### Screening films with (110) faces for a given work function

The task is to pick out, from 10 films with (110) faces, a crystal whose work function is 6.8 eV within 0.1 eV. Candidates are run one after another with optB88-vdW in SIESTA.

The candidates and their mean nearest-neighbour distances, known from earlier runs:

| candidate | crystal structure | film | mean nearest-neighbour distance (Å) |
|---|---|---|---|
| CdAg2(110) | Immm | 9.8 Å | 2.95 |
| IrTe2(110) | C2/m | 9.3 Å | 2.62 |
| ZnCu(110) | CsCl type | 6.2 Å | 2.54 |
| NiPtRu2(110) | Pmmm | 6.5 Å | 2.55 |
| YSb(110) | rock salt | 13.0 Å | 3.05 |
| TiMoSi2(110) | P2_1/m | 9.2 Å | 2.48 |
| RhO2(110) | rutile | 9.5 Å | 1.96 |
| CoNiCu(110) | Imm2 | 10.1 Å | 2.45 |
| Ge5Sn5F4(110) | – | 11 Å, H-capped, F at the surface | 2.23 |
| Ni3Sn4(110) | C2/m | 11.4 Å | 2.58 |

Within films with (110) faces, earlier results suggest that a larger mean nearest-neighbour distance mostly means a smaller work function. Candidates picked with that in mind.

1. The first crystal calculated is Ni3Sn4(110), giving 4.4 eV.
2. The value is too low, so the next pick has a smaller mean nearest-neighbour distance. RhO2(110), with 1.96 Å, gives 6.8 eV.

This is the crystal sought (target 6.8 eV). Search stopped after two runs.